Which biaxial strain in the (0001) plane puts the band gap of Al2O3 (R-3c) where we want it

The question is at which biaxial strain in the (0001) plane the band gap of Al2O3 (R-3c) reaches 10.11 eV, within 0.03 eV. I answered it with evGW@r2SCAN calculations in VASP. The crystal structures were relaxed beforehand with HSE06, not with the method used for these values. Only the following settings are available for the runs: -2.25, -1.5, -0.75 and 0 %.

I started at -0.75 %, which gives 10.34 eV. Too high, but a single run doesn't show the trend. A second run at -2.25 % gives 10.66 eV. A straight line through the last two runs reaches the target at about +0.33 %. The nearest available setting is 0 %, which gives 10.12 eV. That meets the target within the tolerance, and the search ends here.